Among 11 crystals that contain platinum, we searched for one with a maximum atomic spin moment of 1.21 μB to within 0.20 μB. Each candidate was calculated in turn with r2SCAN as implemented in the unnamed plane-wave code. The calculations used structures that had previously been relaxed with PBE. For each candidate, the density of states near the Fermi level has been calculated previously. The values are collected below.

| candidate | structure | DOS within 0.2 eV of the Fermi level (states/eV per atom) |
|---|---|---|
| Mn3Pt3SbP2 | P-6 | 0.30 |
| FePt | P4/mmm | 0.61 |
| CoNi2Pt | C2/m | 1.01 |
| GdCdHgPt | F-43m | 0.54 |
| Fe2Co2Ni3Pt | P4mm | 0.55 |
| NiPt | P4/mmm | 1.03 |
| CoPt | P4/mmm | 0.78 |
| MnPtTe2 | P-3m1 | 0.51 |
| Co3Ni2Pt3 | R3m | 0.88 |
| GdAgHgPt | F-43m | 0.48 |
| GdMgHgPt | F-43m | 0.55 |

Earlier results for crystals that contain platinum show that those with a higher density of states near the Fermi level mostly have a smaller maximum atomic spin moment. This trend guides the choice of candidates.

For the first candidate, GdAgHgPt, the maximum atomic spin moment came out as 7.09 μB.

Since the value was above the target, we chose a crystal with a higher density of states near the Fermi level. The choice was NiPt, at 1.03 states/eV per atom, which gave 0.99 μB.

A straight line through the last two results puts the target at a density of states near the Fermi level of about 1.01 states/eV per atom. Of the remaining candidates, CoNi2Pt comes nearest, at 1.01 states/eV per atom, and it gave 2.05 μB.

After three runs, no candidate met the search criterion. The values obtained, together with the selection rule, place the density of states near the Fermi level of the sought crystal between 1.01 states/eV per atom and 1.03 states/eV per atom. No remaining untested crystal has a density of states near the Fermi level in that range. The nearest value, 0.99 μB, was obtained for NiPt.